Finding the strain along [111] under uniaxial stress that gives Si (diamond) the wanted volume per atom

For Si (diamond), we look for the strain along [111] under uniaxial stress at which the volume per atom comes to 20.56 Å³, allowing 0.02 Å³ either way. We use PBE in Quantum ESPRESSO for each calculation. Only the settings 0, +1, +2 and +3 % can be used for the runs, so we have to pick from this list.

Our first run is at 0 %. It gives 20.43 Å³. The current result is too low. We can use what we know, namely that stretching a crystal usually gives it more volume, to pick +2 % as the next setting. It gives 20.71 Å³.

Following a straight line through the last two runs, the target should be at about +0.9 %. So we try +1 %, the nearest available setting, and get 20.57 Å³. This result is within the tolerance, and we are done after three runs.